# Which of the crystals that contain indium has the band gap we need

Goal: find, among 12 crystals that contain indium, a crystal whose band gap is 1.64 eV give or take 0.07 eV. Method: LDA, code: Quantum ESPRESSO, one crystal per run. For each candidate, the formation energy is known from earlier calculations and is given in the following table.

```
candidate    structure  formation energy (eV/atom)
Sc3AlIn2N6        C2/m                     −1.3306
Al5In3As8         Amm2                     −0.3581
Al2GaIn3N6        P31m                     −0.7122
LiIn2AgPt4      P4/mmm                     −0.4697
La2GaInO6       P4/mmm                     −2.7743
InB2PN2           P3m1                     −0.2933
GaInSb2            R3m                     −0.0833
AlGa4In3As8         Pm                     −0.2747
GaInN2              Cm                     −0.4421
AlGa4InN6           Cm                     −0.8118
In5SbAs2P2       I-4m2                     −0.1573
InAs          wurtzite                     −0.1948
```

Among crystals that contain indium, a higher formation energy mostly goes with a smaller band gap, according to earlier results. This tells us where to look first.

First up is GaInN2, with a result of 0.62 eV. To bring the value up we choose a lower formation energy: Sc3AlIn2N6 has −1.3306 eV/atom and gives 0.85 eV. Too low. The next candidate is La2GaInO6, with a lower formation energy of −2.7743 eV/atom, and it gives 1.64 eV. This is within the tolerance, so the search ends with this crystal after three runs.